## Search among crystals that contain aluminium for a given density

The question is which of 11 crystals that contain aluminium has a density of 8.16 g/cm³, within 0.20 g/cm³. The density is calculated for one candidate at a time with r2SCAN in the unnamed code. The table below lists the mean atomic mass, already known, for each candidate.

| candidate | mean atomic mass (u) |
|---|---|
| Al2GaAs3 (Imm2) | 58 |
| Al5Ag (P4/mmm) | 40 |
| Al2InAsP2 (Imm2) | 51 |
| Mn2AlCo (F-43m) | 49 |
| AlCuS2 (I-42d) | 39 |
| Ti2Al3Ag3 (Pm) | 63 |
| VAl3 (I4/mmm) | 33 |
| ScAlSb2O6 (R3m) | 41 |
| Al2Cu3Ag3 (R-3m) | 71 |
| TiAl2Ni (P4/mmm) | 40 |
| TiTaAlC (P-3m1) | 67 |

For crystals that contain aluminium, earlier results point to a link: a higher mean atomic mass usually comes with a higher density. The search uses this as a guide.

The first candidate is TiAl2Ni, with a density of 4.82 g/cm³.

Since the result is below the target, the next candidate has a higher mean atomic mass. The choice is TiTaAlC (67 u), which gives 7.90 g/cm³.

Drawing a straight line through the two latest results gives a mean atomic mass of about 69 u. Among the remaining crystals, Al2Cu3Ag3 (71 u) is nearest, with a result of 8.20 g/cm³.

With this result, the crystal sought has been found.